**Search for a target maximum atomic spin moment among crystals of space group F-43m**

To find which of 14 crystals of space group F-43m has a maximum atomic spin moment of 1.73 μB within 0.10 μB, candidates are calculated singly with PBE in FLEUR.

The table lists the density of states near the Fermi level of each candidate from earlier calculations.

```
candidate	DOS within 0.2 eV of the Fermi level (states/eV per atom)
MnAlPtSn	0.56
TiCo4W	1.58
HfNbFe4	1.10
CoNi2Sn	1.45
TaNbCo4	1.54
MnGaPtRu	0.61
AlCoNiCu	1.27
VFeCoGe	0.49
MnAlNiSn	0.68
TiAlCoMo	1.09
GdCdHgPt	0.60
FeCoNiPb	1.27
MnGaCuPt	0.48
MnNiGeSn	0.87
```

Earlier results for crystals of space group F-43m show that those with a higher density of states near the Fermi level mostly have a smaller maximum atomic spin moment. This trend guided the choice of candidates.

The first candidate is MnNiGeSn, with a maximum atomic spin moment of 3.75 μB. This is too high, so a crystal with a higher density of states near the Fermi level is next: AlCoNiCu, at 1.27 states/eV per atom. It gives 0.95 μB. The last two results, joined by a straight line, point to a density of states near the Fermi level of about 1.16 states/eV per atom. HfNbFe4, at 1.10 states/eV per atom, is the closest left and gives 1.74 μB. The search ends with this crystal, which meets the target of 1.73 μB after three runs.